## Finding the strain along [0001] under uniaxial stress that gives NbMoCN (P3m1) a chosen volume per atom

This example asks at which strain along [0001] under uniaxial stress the volume per atom of NbMoCN (P3m1) equals 10.59 Å³, to within 0.01 Å³. We answer it by calculations in UPET 0.3.1 with PET-MAD-S 1.6. Calculations are available only at the following settings: 0, +0.5, +1 and +1.5 %.

The search begins at 0 %, where the result is 10.49 Å³. The value so far is too low. Since stretching a crystal usually gives it more volume, the next setting should lie on the side this indicates, so we try +1 %. It gives 10.56 Å³.

A linear estimate from the last two runs puts the target at about +1.43 %. The nearest setting we can use is +1.5 %, and it gives 10.59 Å³. This is within the tolerance of the target, so the search ends here.